Locating a wanted mean nearest-neighbour distance among crystals of space group P3m1

The task is to find which of 12 crystals of space group P3m1 has a mean nearest-neighbour distance of 2.64 Å, to within 0.02 Å. Calculations with AM05+U in VASP 6.6.1 give the mean nearest-neighbour distance of one candidate at a time. We already know the mean atomic mass of every candidate and list it below.

| candidate | mean atomic mass (u) |
|---|---|
| Zn2Cd2SeS3 | 66 |
| Zn2CdS3 | 57 |
| Zn2CdSe3 | 80 |
| Zn2Pb2SeS3 | 90 |
| MgZn3Se2S2 | 55 |
| Zn3HgSe2S2 | 77 |
| Zn2Hg2SeS3 | 88 |
| BaSrMnSnO6 | 49 |
| Zn2CdTe3 | 104 |
| GaCdCuO3 | 49 |
| Zn3CdSe2S2 | 66 |
| Mg2Zn2SeS3 | 44 |

Earlier results indicate that, within crystals of space group P3m1, the mean nearest-neighbour distance is mostly larger where the mean atomic mass is higher. This trend guides the selection. The first candidate is Zn2Pb2SeS3, and its mean nearest-neighbour distance is 2.50 Å. That is too low, so the next candidate has a higher mean atomic mass: Zn2CdTe3, at 104 u. It gives 2.65 Å. The search therefore ends with this crystal, after two runs.